My aim in this section is to find the strain along [0001] under uniaxial stress at which Ta2Nb3V2C7 (R3m) attains a mean nearest-neighbour distance of 2.1758 Å, to within 0.0004 Å. The calculations were done with r2SCAN, using VASP. Calculations are available only at the following settings: -3, -2, -1 and 0 %.

At 0 %, the starting point, the result is 2.1793 Å. It is known that stretching a crystal usually moves its atoms apart. With the current value too high, this points me towards -1 %, where the result is 2.1760 Å. The result falls within the tolerance, and two runs were enough to reach it.